## Finding the pressure that gives MgSiO3 (Cm) a target minimum direct gap

At which pressure does the minimum direct gap of MgSiO3 (Cm) come to 3.8 eV, within 0.1 eV? Calculations with HSE06@PBE in GPAW 26.7.0 answer the question. The calculations start from structures already relaxed with r2SCAN. The data set contains runs at 0, 2.5, 5 and 10 GPa only.

Starting at 0 GPa, the calculation gives 3.4 eV.

A value that is too low at the outermost setting leaves only one direction open. The search therefore tries 2.5 GPa next and obtains 3.8 eV.

This meets the target. The answer is 2.5 GPa, which gives 3.8 eV.